The aim here is to find the pressure for which MnCdFePb (P4mm) has a density of 10.626 g/cm³, within 0.030 g/cm³, using PBEsol calculations in VASP 6.6.1. Runs are limited to 0, 1.5, 3, 4.5 and 6 GPa, and no intermediate settings are available.

The first run, at 0 GPa, gives 10.275 g/cm³.

So far the value is too low. It is known that pressure raises the density. The search therefore moves to 3 GPa, which gives 10.633 g/cm³.

This lies within the tolerance, and the search is complete after two runs in total.